I wanted to find the share of Cl replaced by Br at which the lattice parameter a of LiCl (rock salt) reaches 5.02 Å, within 0.02 Å, using PET-OMat-S+D3(BJ) calculations in UPET. In this setup, runs are possible only at 0, 25, 50, 75 and 100 %.

I began with a run at 50 %, which gave 5.22 Å. With the value too high and only one run done, I chose 25 % as a probe. It gave 5.13 Å. The last step went the right way but not far enough, so I ran 0 % next. It gave 5.03 Å. The result lies within the tolerance of the target, so no further runs are needed.